We want to find, among 8 crystals that contain arsenic, one whose volume per atom is 21.5 Å³ to within 0.2 Å³. Each candidate is calculated in turn with BLYP in the unnamed plane-wave code.

The mean atomic mass is already known for every candidate and is listed below.

```
candidate,structure,mean atomic mass (u)
SnAs,rock salt,97
BAs,zinc blende,43
GaAs,zinc blende,72
ScAs,rock salt,60
InAs,zinc blende,95
GaAs,I-4m2,72
GaAs,Pmmm,72
AlAs,zinc blende,51
```

For crystals that contain arsenic, earlier results suggest that the mean atomic mass and the volume per atom mostly rise together, so those with a higher mean atomic mass tend to have a larger volume per atom. This guides the choice.

1. A first calculation for SnAs gives a volume per atom of 26.5 Å³.
2. Because the result is too high, we choose GaAs (zinc blende) next, whose mean atomic mass of 72 u is lower. Its value is 25.2 Å³.
3. That is too high, so a crystal with a lower mean atomic mass is next: ScAs, whose mean atomic mass is 60 u. It gives 21.5 Å³.

With this result the search is complete, as this crystal is the one we set out to find.